Among 13 crystals of space group Pmma, I look for an effective hole mass of 1.30 mₑ within 0.05 mₑ. Each candidate is calculated in turn with r2SCAN in VASP. The band gap of each candidate is known from earlier calculations and is listed in the table below.

```
candidate  band gap (eV)
YZrNO2             1.307
YHfNO2             1.304
LaTiNO2            1.137
AgHgSI             1.583
LuZrNO2            1.437
HfSnO4             3.533
Sr2SiGeO6          1.696
Li2BiSbO4          0.668
LuHfNO2            1.486
AgHgSCl            1.680
NaLaZr2O6          4.145
LaHfNO2            1.703
Si5Ge              0.755
```

Earlier results for crystals of space group Pmma show that those with a larger band gap mostly have a larger effective hole mass. I use this trend to guide the choice of the next candidate.

I start with HfSnO4, whose effective hole mass comes out as 3.94 mₑ. Too high. A crystal with a smaller band gap comes next, namely Si5Ge at 0.755 eV, which gives 0.20 mₑ. A straight line through the last two results puts the target at a band gap of about 1.572 eV. Of the remaining candidates, AgHgSI (1.583 eV) comes closest and gives 1.28 mₑ. I therefore take this crystal as the one I was looking for, since its result meets the target within the tolerance. In total I made three runs.